The task is to find the strain along [11-20] under uniaxial stress at which Sr4Se3S (R-3m) has a uniaxial stress of 0.61 GPa, within 0.06 GPa. I use PET-OMat-S in UPET for the calculations. For this exercise, runs are possible at -1, -0.5, +0.5 and +1 % only.

At +0.5 %, the first result is 0.32 GPa. The current result is too low. I use the fact that more stretching needs more tensile stress to choose the side, and run +1 %. The result is 0.63 GPa. This is within the tolerance of the target, so I stop here after two runs.